## What share of Te replaced by Se gives BiSbTe3 (single layer) the ionisation energy we are after

The question was at which share of Te replaced by Se the ionisation energy of BiSbTe3 (single layer) reaches 5.732 eV, to within 0.030 eV. I've tried to answer it with PBE calculations in VASP. Bear in mind that the only settings available for runs are 0, 33.3, 83.3 and 100 %.

A first calculation at 83.3 % came out at 5.673 eV.

Too low, then, though from one point there's no telling which way to go. I therefore did a second run at 0 %, which came out at 5.199 eV.

A straight line through the last two runs reaches the target at about 94 %. The nearest available setting is 100 %, which gave 5.743 eV.

That falls within the tolerance, so no further runs were needed.

For reference, here are all the runs described above, in the order I did them.

```
share replaced (%)  ionisation energy (eV)
83.3                                 5.673
0                                    5.199
100                                  5.743
```